The task was to determine the pressure that brings the mean nearest-neighbour distance of Zn3SeS2 (P6_3mc) to 2.3213 Å within 0.0040 Å. I used SevenNet-l3i5 in SevenNet for this. Only the settings 0, 2, 4, 6 and 8 GPa can be run, and no values in between.

I began at 0 GPa, which gave 2.3803 Å. With the result too high, I relied on the fact that pressure usually brings the atoms closer together. That points towards 4 GPa, which gave 2.3380 Å. A linear estimate from the last two runs places the target at about 5.6 GPa. I ran the nearest available setting, 6 GPa, and obtained 2.3204 Å. As this is within the tolerance, no further runs were needed. The search took three runs in total.